We look for a crystal with an ionisation energy of 5.559 eV, within 0.100 eV, among 14 films that contain phosphorus, calculating one candidate after another with r2SCAN in VASP. Each structure had first been relaxed with PBEsol, a separate method from that used for the calculations themselves. Here are the candidates alongside their band gap, as found in earlier calculations.

```
candidate,crystal structure,film,band gap (eV)
AlGaPN(11-20),P3m1,3.5 Å,2.794
GaPO4(100),I-4,7.4 Å,3.765
GaP(110),zinc blende,7.7 Å,1.452
Ga4InP5(11-20),R3m,5.9 Å,0.661
Al4SbAs2P(11-20),R3m,6.1 Å,0.248
AlGa3As2P2(010),Cm,3.9 Å,2.064
GaSbP6(11-20),R3m,7.3 Å,0.661
MgSiP2(010),Pna2_1,12.1 Å,1.933
SrCaPBr(110),–,"9 Å, Ca at the surface",0.885
In2PN(11-20),R3m,5.7 Å,0.639
In2BAsP2(100),I-4m2,3.8 Å,0.472
Na3P(0001),P6_3/mmc,8.8 Å,0.912
Ga3AsP2(010),Imm2,17.5 Å,1.137
B2PN(11-20),P3m1,8.6 Å,1.049
```

Among films that contain phosphorus, a larger band gap has usually gone hand in hand with a higher ionisation energy. That pattern steers the search.

The search opens with GaSbP6(11-20), and the result is 5.203 eV. Too low, so we turn to a larger band gap, choosing Na3P(0001) (0.912 eV), which gives 2.691 eV. Here the rule of thumb fails: the value for Na3P(0001) moves away from the target, so the band gap cannot be all that matters. The search carries on. To bring the value up, the next choice has a larger band gap: AlGaPN(11-20), at 2.794 eV, giving 5.893 eV. The last result is too high. Going to a smaller band gap means AlGa3As2P2(010), with 2.064 eV, and its result is 5.737 eV. From the last two results, the linear estimate is a band gap of about 1.231 eV. Ga3AsP2(010) comes nearest among those not yet tried, with 1.137 eV, and gives 5.332 eV. A straight line through the last two results puts the target at a band gap of about 1.657 eV. The nearest of the remaining candidates is GaP(110), at 1.452 eV, and it gives 5.599 eV. That settles it: this is the crystal that meets the target of 5.559 eV.